This search examines 11 crystals that contain aluminium for a formation energy of -2.132 eV/atom, with a tolerance of 0.080 eV/atom. Each candidate is calculated individually with MACE-MPA-0, using MACE. Earlier calculations provide the volume per atom for every candidate, as given in the following table.

```
candidate          volume per atom (Å³)
Sc2AlCo (P4/mmm)                 17.181
Cr4AlAgS8 (F-43m)                18.572
AlGaIn2O6 (R3)                   11.159
TiCrAlC (P-6m2)                  12.454
ScAlGa2N4 (R3m)                   9.830
AlGaIn3As2P3 (Pm)                25.372
NbAlO4 (Pmn2_1)                  13.768
Ti2TaAl3 (Pmmm)                  16.278
Al3Ga4InSb8 (P1)                 30.535
AlGaIn6P8 (Amm2)                 20.274
AlCu (CsCl type)                 13.225
```

Earlier results for crystals that contain aluminium show that those with a larger volume per atom mostly have a higher formation energy. This guides the choice of candidates.

1. The search begins with Al3Ga4InSb8, which gives -0.160 eV/atom.
2. The value is above the target. A smaller volume per atom is therefore sought, and Ti2TaAl3 (16.278 Å³) is calculated next, giving -0.360 eV/atom.
3. Since the result is too high, the search moves to a smaller volume per atom. The candidate AlGaIn2O6, whose volume per atom is 11.159 Å³, gives -2.114 eV/atom.

This result matches the target within the tolerance, so the crystal is the one being looked for. The search required three runs.